Goal: find the biaxial strain in the (001) plane at which TiAlNi2 (Heusler) has a mean nearest-neighbour distance of 2.5600 Å (±0.0009 Å). All runs used LAK in VASP 6.6.1. Runs are only available at -1.6, -0.8, 0, +0.8 and +1.6 %.

A first run at 0 % gives 2.5624 Å. The value is too high, and since stretching a crystal usually moves its atoms apart, the next run uses −0.8 %. It gives 2.5578 Å. There is no setting that hits 2.5600 Å. It falls between the results of the adjacent settings −0.8 % and 0 %, both outside the tolerance. Closest: −0.8 %, with 2.5578 Å. By linear interpolation the target corresponds to about −0.42 %.